Which of these 9 crystals of four elements has a band gap of 2.831 eV, within 0.100 eV? To answer that, the candidates were calculated one at a time with PBE0@PBE in GPAW 26.7.0. Before these calculations, the structures were relaxed with PBEsol, which is a different method from the one used for the values here. Before starting, we already had the mean atomic mass for all candidates, given in the following table.

| candidate | mean atomic mass (u) |
|---|---|
| MgZn4CdTe6 (C2) | 97.0 |
| Hf2SiSnO8 (I-4m2) | 52.6 |
| Ga3SbAsP (Cm) | 72.8 |
| Sr2Ca2Al6O13 (Fmm2) | 27.2 |
| ZnAl4CdO8 (F-43m) | 29.6 |
| Mg6TeSeS4 (P3) | 40.1 |
| Mg2Zn3CdSe6 (P3m1) | 69.2 |
| Li2Ta2PbO7 (I4/mmm) | 57.9 |
| LaYNb2O8 (C2) | 45.1 |

A helpful pattern from earlier work on crystals of four elements is that those with a higher mean atomic mass mostly have a smaller band gap. We can use that to decide which candidate to try.

Starting with ZnAl4CdO8, the calculated band gap is 5.704 eV.

Too high, so the next choice is a crystal whose mean atomic mass is higher. That is Mg2Zn3CdSe6, at 69.2 u, and it comes out at 2.794 eV.

This is close enough to the target of 2.831 eV, so the search ends here, after two runs.